Screening crystals that contain tantalum for a given density

We now ask which of 8 crystals that contain tantalum has a density of 6.7 g/cm³, within 0.2 g/cm³. The density is calculated with PET-OMAD-S in UPET, one candidate at a time.

We already know the mean atomic mass of each crystal, and the table gives these values.

```
candidate   structure  mean atomic mass (u)
HfTaNbC3         Imm2                    81
TaSbO5             Pm                    55
Li2TaPO6          R-3                    32
ZrTaC2           R-3m                    74
HfTaVC3         P-3m1                    74
ScTaNb2Re2       Imm2                   131
TaNb2VS10          Cm                    53
TaNbSi2          R-3m                    83
```

Among crystals that contain tantalum, a higher mean atomic mass has mostly gone together with a higher density in earlier results. This helps us decide which candidate to try next.

We begin with ZrTaC2, which gives 10.5 g/cm³. That lies above the target, so we look for a lower mean atomic mass. The choice is Li2TaPO6, whose mean atomic mass is 32 u, and the result is 6.0 g/cm³. This is too low, so we turn to a crystal with a higher mean atomic mass: TaNb2VS10, whose mean atomic mass is 53 u. It gives 3.8 g/cm³. This result for TaNb2VS10 lies further from the target, which the rule of thumb did not predict. So the mean atomic mass is only part of the picture, and we carry on. Since the value is too low, the next candidate should have a higher mean atomic mass. We take TaSbO5, with 55 u, which gives 6.6 g/cm³. The result lies within the tolerance, which makes this the crystal sought. No further candidates need to be checked.